Adjustment of thickness of a film with (100) faces to reach a specified work function for VO2 (P4_2/mnm)

The thickness of a film with (100) faces required for the work function of VO2 (P4_2/mnm) to reach 5.45 eV, within a tolerance of 0.02 eV, is located by a series of PBE runs in VASP. The geometries used here were obtained from an earlier relaxation with LDA. Calculations were restricted to 4.5, 6.8, 9.1 and 11.3 Å.

A value of 5.54 eV results from the initial calculation at 9.1 Å. As this value lies above the target and the direction of change is not yet known, a second run is performed at 6.8 Å, giving 5.45 eV. The result falls within the tolerance, and the search was terminated at this point.